The pressure at which Ti3TaNb4Ru8 (P4mm) reaches a target lattice parameter a

I looked for the pressure at which the lattice parameter a of Ti3TaNb4Ru8 (P4mm) reaches 3.053 Å, within 0.003 Å, by calculating it with PBE in VASP. Only 0, 4, 8 and 16 GPa can be used as settings.

At 0 GPa, the first calculation yields 3.068 Å. The value so far is too high. Since pressure usually shortens the lattice parameters, I moved to 8 GPa, which gave 3.035 Å. A linear estimate from the last two points gives about 3.6 GPa, so I chose the nearest available setting, 4 GPa. This yields 3.051 Å. This falls within the tolerance, which ends the search after three runs.